**A search among crystals that contain chlorine for a target volume per atom**

Calculations with PBE in VASP are used to find, among 11 crystals that contain chlorine, a crystal with a volume per atom of 16.613 Å³, within 0.700 Å³. The candidates are treated one at a time.

The following table lists the known mean atomic mass of each candidate.

```json
[
  {"candidate": "LiCl (rock salt)", "mean atomic mass (u)": 21},
  {"candidate": "Na2NCl (P-6m2)", "mean atomic mass (u)": 24},
  {"candidate": "LuY2ClO4 (P4/mmm)", "mean atomic mass (u)": 57},
  {"candidate": "ZnSnCl6 (R-3)", "mean atomic mass (u)": 50},
  {"candidate": "Rb5ICl4 (P4/mmm)", "mean atomic mass (u)": 70},
  {"candidate": "CaPb2Cl6 (I4/mmm)", "mean atomic mass (u)": 74},
  {"candidate": "Cs2InAuCl6 (Pmn2_1)", "mean atomic mass (u)": 79},
  {"candidate": "Na2Ag2BrCl3 (Pmm2)", "mean atomic mass (u)": 56},
  {"candidate": "LaY3Cl12 (P-6)", "mean atomic mass (u)": 52},
  {"candidate": "Na2ICl (R-3m)", "mean atomic mass (u)": 52},
  {"candidate": "Cs2MoCl6 (Fm-3m)", "mean atomic mass (u)": 64}
]
```

Among crystals that contain chlorine, a higher mean atomic mass has generally been found to accompany a larger volume per atom in earlier results. The selection of candidates is guided accordingly. The first candidate is ZnSnCl6, with a volume per atom of 24.459 Å³. The result is above the target, which points to a crystal with a lower mean atomic mass. For Na2NCl, with a mean atomic mass of 24 u, the value obtained is 19.601 Å³. Since the result exceeds the target, the next candidate is chosen with a lower mean atomic mass. This is LiCl, with a mean atomic mass of 21 u, and its calculation yields 17.022 Å³. The deviation from the target lies within the tolerance. This crystal is accordingly the one sought, found after three runs.